Question: which of these 13 crystals of space group Fm-3m reaches a formation energy of -2.1179 eV/atom, within 0.1000 eV/atom? We answer it with r2SCAN in VASP, one candidate per run. Here is the mean nearest-neighbour distance for each candidate, taken from earlier calculations.

| candidate | mean nearest-neighbour distance (Å) |
|---|---|
| Ca6AuSiN2 | 2.6032 |
| KInAg2F6 | 2.3072 |
| Cd7Ag | 3.0893 |
| Rb2CoF6 | 2.1065 |
| KLaTa2O6 | 2.1793 |
| Na2CoF6 | 2.0277 |
| WMoO6 | 1.8969 |
| BaCaTi2O6 | 2.1293 |
| RbK2BiCl6 | 3.0045 |
| MnNi6Sn | 2.5676 |
| K3MoI6 | 3.1564 |
| Cs2AuSbCl6 | 2.8811 |
| Sr2TiSnO6 | 2.1345 |

For crystals of space group Fm-3m, earlier results show that a larger mean nearest-neighbour distance mostly goes with a higher formation energy. We use this to pick the next candidate.

The first candidate is MnNi6Sn. The calculation gives -0.1387 eV/atom. The result is too high. Next comes a crystal with a smaller mean nearest-neighbour distance. We take WMoO6 (1.8969 Å) and get -2.1400 eV/atom. So this crystal is the one we wanted. We stop.